Here the aim is to find, among 13 crystals of space group Pm-3m that contain chlorine, one with a longitudinal speed of sound of 2.7 km/s, within 0.1 km/s. The calculations use PBEsol in VASP 6.6.1 and cover one candidate at a time. The following table collects known values. It lists the volume per atom of each candidate, as found in earlier calculations.

| candidate | volume per atom (Å³) |
|---|---|
| LiAg3Cl4 | 19.7 |
| Na3LiCl4 | 20.8 |
| Li4HCl3 | 14.9 |
| Li4ClF3 | 10.5 |
| Rb4BrCl3 | 36.4 |
| K4BrCl3 | 31.8 |
| Rb4ICl3 | 39.2 |
| BaSr3Cl8 | 28.5 |
| K4ICl3 | 34.3 |
| K4I3Cl | 40.6 |
| Na4ICl3 | 25.1 |
| Na4BrCl3 | 22.9 |
| Rb3KCl4 | 34.0 |

For crystals of space group Pm-3m that contain chlorine, a larger volume per atom mostly goes with a lower longitudinal speed of sound. The search uses this as a guide.

The search starts with BaSr3Cl8. It gives 4.1 km/s. This lies above the target. A crystal with a larger volume per atom is tried next: Rb4ICl3, at 39.2 Å³. The result is 2.8 km/s. This crystal is the one sought. The search took two runs.